### A target formation energy among crystals of three elements

Among 15 crystals of three elements, which has a formation energy of -1.7570 eV/atom? We accept a deviation of 0.0900 eV/atom. The formation energy comes from PBEsol calculations in VASP, one candidate at a time. The mean nearest-neighbour distance of every candidate is known from earlier calculations. The table lists them.

```
candidate  structure  mean nearest-neighbour distance (Å)
Li7ZrO6           R3                               1.9258
BaTeO4        I4_1/a                               1.9868
MnGaPt2      Heusler                               2.6564
Si4Ge9Sn3       P3m1                               2.4604
InRu2W       Heusler                               2.7090
Na2CO3          C2/m                               1.6733
YZnSn       P6_3/mmc                               2.8157
HfSi6C7          R3m                               1.9071
CaHg2Sb2       P-3m1                               2.9241
Ag2PdSn           Pm                               2.8344
Hf3CN            R3m                               2.2398
MnReSb8           P1                               2.6004
Sr2In2O5        Ima2                               2.1635
NaPt3B        P6/mmm                               2.2639
Mg14GaW         Amm2                               2.9847
```

Earlier results on crystals of three elements show mean nearest-neighbour distance and formation energy rising together in most cases. So a larger mean nearest-neighbour distance points to a higher formation energy.

Si4Ge9Sn3 is tried first. Its formation energy is 0.0795 eV/atom. We need to come down, so we choose Na2CO3, whose mean nearest-neighbour distance is smaller, at 1.6733 Å. This gives -1.7941 eV/atom. This is the crystal we looked for.